## Finding the share of Sr replaced by Mg at which SrO (rock salt) reaches a wanted volume per atom

For SrO (rock salt), we ask which share of Sr replaced by Mg gives a volume per atom of 13.82 Å³, with a tolerance of 0.30 Å³, and answer it with PBEsol runs in VASP 6.6.1. Runs can be performed at 0, 25, 50 and 75 %, but not at any intermediate setting.

We start at 75 %, which gives 11.89 Å³.

Starting from an extreme setting, the first result came out too low. This leaves the settings on one side only, and the next run, with 50 %, yields 13.87 Å³.

This lies within the tolerance, which completes the search.